Suppose we want the lattice parameter c of SiC (P3m1) to be 12.54 Å, give or take 0.01 Å. What pressure is needed? Calculations with EDIP, using LAMMPS, will tell us. Only the following settings are available for the runs: 0, 1.5, 3 and 4.5 GPa.

The first run, at 0 GPa, gives 12.59 Å. So far the value is too high. Since pressure usually shortens the lattice parameters, the next setting to try is 1.5 GPa, which gives 12.57 Å. The last step went the right way but not far enough, so we go further, to 3 GPa. This gives 12.54 Å. This is near enough to 12.54 Å, so we stop after three runs.